At what pressure does the lattice parameter b of KNaNiF4 (I4mm) reach 5.4830 Å, within 0.0100 Å? Calculations with PBE in VASP 6.6.1 answer this. Only 0, 2.5, 5 and 7.5 GPa are open to calculation.

Start at 0 GPa. This gives 5.6760 Å. The value so far is too high. Since pressure usually shortens the lattice parameters, the next setting is 5 GPa. It gives 5.5319 Å. The linear estimate from the last two runs is about 6.7 GPa. We take 7.5 GPa, the nearest available, and obtain 5.4764 Å. That is within the tolerance, so no further run is needed. Total: three runs.